Target: an ionisation energy of 5.776 eV for GaP (zinc blende), to within 0.020 eV, by varying the thickness of a film with (110) faces. Calculations were done with HSE06@PBE in GPAW. The geometries used here come from an earlier relaxation with PBE. Calculations can only be run at the following settings: 3.9, 5.8, 7.8 and 9.7 Å.

A first calculation at 3.9 Å yields 6.072 eV. Starting from an extreme setting gave a value above the target. That leaves only the settings on one side, and 7.8 Å comes next, at 5.819 eV. The change was in the right direction but too small, so the next run is at 9.7 Å, giving 5.770 eV. That meets the tolerance, and the search finishes after three runs.

The full sequence of runs is set out below in the order in which they were made.

| thickness (Å) | ionisation energy (eV) |
|---|---|
| 3.9 | 6.072 |
| 7.8 | 5.819 |
| 9.7 | 5.770 |